Target: a density of 4.374 g/cm³, within 0.200 g/cm³. Candidates: 11 crystals that contain sulfur. Each is calculated in turn with PBE in VASP. Candidates and their known mean atomic mass:

| candidate | mean atomic mass (u) |
|---|---|
| BeS (I4_1md) | 21 |
| GaSi2S2 (P4/mmm) | 38 |
| Sn2PbS3 (Cmcm) | 90 |
| BiAsS (P4/mmm) | 105 |
| Be3S (Cu3Au type) | 15 |
| Y3Ge6S (Fm-3m) | 73 |
| NaS5 (P6/mmm) | 31 |
| Sn3PbS4 (Pm-3m) | 86 |
| MgNi2S3 (I4/mmm) | 40 |
| ZnCd2S (P6/mmm) | 81 |
| ZrHfS3 (R3m) | 73 |

Among crystals that contain sulfur, those with a higher mean atomic mass mostly have a higher density. The search uses this.

Sn3PbS4 is calculated first. It gives 5.616 g/cm³.

This is too high. The next candidate is ZrHfS3, whose mean atomic mass is lower, at 73 u. It gives 4.492 g/cm³.

This is the crystal searched for. The search ends.